Candidates: 11 crystals of space group P3m1 that contain selenium. Target c-axis lattice thermal conductivity at 300 K: 3.0 W/(m K), within 0.3 W/(m K). Method: PBEsol in the unnamed plane-wave code, one candidate at a time. The Debye temperature of every candidate is known from earlier calculations. It is listed below.

| candidate | elastic Debye temperature (K) |
|---|---|
| Zn3CdTe2Se2 | 212.70 |
| Cd4Te2SeS | 171.84 |
| MgZn5Se2S4 | 309.63 |
| Zn4Te2SeS | 253.95 |
| Zn5CdSe2S4 | 294.17 |
| Zn6Te3Se2S | 248.51 |
| ZnCd3Te2Se2 | 182.62 |
| Pb3TeSeS | 204.11 |
| Hg6Te3Se2S | 137.53 |
| ZnCdSe2 | 215.72 |
| Hg4Te2SeS | 139.81 |

For crystals of space group P3m1 that contain selenium, Debye temperature and c-axis lattice thermal conductivity at 300 K tend to rise together. Earlier results show a higher Debye temperature mostly paired with a higher c-axis lattice thermal conductivity at 300 K. This steers the choice. Candidate one is Zn5CdSe2S4. Result: 7.1 W/(m K). The value lies above the target. A candidate with a lower Debye temperature is needed. Pb3TeSeS, at 204.11 K, gives 1.2 W/(m K). A straight line through the last two results points to a Debye temperature of roughly 231.59 K. Among those left, ZnCdSe2 is nearest with 215.72 K. Its result is 3.4 W/(m K). Fitting a straight line to the last two points gives a Debye temperature of about 213.61 K. Zn3CdTe2Se2, at 212.70 K, is the nearest match left. It yields 3.1 W/(m K). This is the crystal sought. The search ends after four runs.